The aim is the share of Mg replaced by Zn at which MgTe (zinc blende) has a band gap of 1.229 eV, within 0.060 eV. Runs with PBE in Quantum ESPRESSO are used to find it. The available settings are limited to 0, 25, 50, 75 and 100 %.

The first run, at 25 %, gives 1.800 eV. The value is above the target. To find the direction, a second run is made at 75 %, giving 1.252 eV. This is within the tolerance. The search ends after two runs.